# Tuning the in-plane stress of TaNbPdSe6 (Cm) by changing the biaxial strain in the (001) plane

In this example we wanted to know at which biaxial strain in the (001) plane the in-plane stress of TaNbPdSe6 (Cm) reached −0.82 GPa, within 0.10 GPa. We answered this with rVV10 calculations in the unnamed code. We could only run calculations at -1.5, -0.75, +0.75 and +1.5 %, so we limited the search to these settings.

As a starting point we chose +1.5 %. The result was 1.38 GPa. At this point the value was too high. We knew that more stretching needs more tensile stress, so we chose +0.75 % as the next setting, on the side that this pointed to. It gave 0.72 GPa. Using a linear estimate from the last two runs, we expected the target at about −1.00 %. The run at −0.75 %, the nearest available setting, gave −0.78 GPa. The value lay within the tolerance, and the search was complete after three runs.

For reference, every run from the steps above is collected here in the order it was carried out.

| strain (%) | in-plane stress (GPa) |
|---|---|
| 1.5 | 1.38 |
| 0.75 | 0.72 |
| −0.75 | −0.78 |